### Finding among crystals that contain aluminium a crystal with a given effective hole mass

Among 11 crystals that contain aluminium, the workflow searches for one with an effective hole mass of 0.59 mₑ within 0.03 mₑ. The effective hole mass is obtained from LDA calculations in ABINIT, one candidate at a time. Before the search begins, the minimum direct gap of each candidate is taken from earlier calculations and listed in the table that follows.

| candidate | structure | minimum direct gap (eV) |
|---|---|---|
| AlB3P4 | P-43m | 0.865 |
| ScAlIn2N4 | R-3m | 2.032 |
| AlP | zinc blende | 3.246 |
| AlGa5AsP5 | Cm | 0.899 |
| Al2GaInO6 | Cm | 2.717 |
| GaAlN2 | R3m | 2.836 |
| AlInO3 | R3c | 2.651 |
| AlBN2 | R3m | 3.756 |
| Al3As2P | I-4m2 | 1.700 |
| Al2InSbP2 | I-4m2 | 0.916 |
| Al4GaAs5 | Imm2 | 1.359 |

Previous results for crystals that contain aluminium point to a common trend, in which candidates with a larger minimum direct gap mostly have a larger effective hole mass. This trend is used to pick the next candidate.

The search begins with AlGa5AsP5, which gives 0.22 mₑ.

Since the value is too low, a candidate with a larger minimum direct gap is chosen next. This is Al3As2P, whose minimum direct gap is 1.700 eV, and its result is 0.27 mₑ.

Because the value is too low, the search turns to ScAlIn2N4, which has a larger minimum direct gap (2.032 eV). The calculation gives 0.58 mₑ.

This value matches 0.59 mₑ within the tolerance, so this crystal is the one that was looked for.